The aim was to find the strain along [001] under uniaxial stress at which the band gap of Al2GaSb3 (I-4m2) reached 0.969 eV, within 0.006 eV. This was answered with r2SCAN calculations in VASP. Relaxation of the structures had been done with PBEsol, ahead of the calculations listed here. The set of settings was fixed in advance at -1, -0.5, 0, +0.5 and +1 %, so runs could be made at these values only.

A first run at 0 % gave 1.062 eV. Too high so far. One run alone could not show the direction, and a second was made at +1 %, with 1.087 eV. The last step had gone the wrong way, so the next run was made on the other side, at -0.5 %. It gave 1.017 eV. A straight line through the last two runs reached the target at about -1.53 %. The nearest setting available, -1 %, gave 0.971 eV. That met the target of 0.969 eV within the tolerance, so the search stopped.

The table below records every run in the order in which it was carried out.

```
strain (%)  band gap (eV)
0                   1.062
1                   1.087
-0.5                1.017
-1                  0.971
```